We ask at which biaxial strain in its plane the band gap of Zr3Hf2S10 (single layer) reaches 1.330 eV, within 0.030 eV, and answer with PBE calculations in the unnamed plane-wave code. The answer has to come from a fixed set of settings, because runs are possible only at -2.4, -1.2, 0, +1.2 and +2.4 %.

Our first setting is 0 %. It gives 1.200 eV. The result is below the target. To find the direction, we run at +2.4 % as well, and obtain 1.448 eV. A straight line through the last two runs reaches the target at about +1.3 %. The nearest available setting is +1.2 %, which gives 1.330 eV. This is within the tolerance, so the search stops here.

All runs from the steps above appear below, listed in the order we made them.

| strain (%) | band gap (eV) |
|---|---|
| 0 | 1.200 |
| 2.4 | 1.448 |
| 1.2 | 1.330 |